For CuCrO2 (R-3m), we search for the compressive stress along x that gives a volume per atom of 10.73 Å³ within 0.01 Å³, using PBEsol in the unnamed code. A run is possible at -5, 0, 2 and 3 GPa, and at no setting in between or beyond.

At 2 GPa, the first calculation yields 10.67 Å³. Too low, but one run leaves the direction unknown. We therefore run at -5 GPa, which yields 10.88 Å³. A linear estimate from the last two runs puts the target near 0.0 GPa. We run at 0 GPa, the closest setting available, and obtain 10.73 Å³. This lies within the tolerance, so the search stops.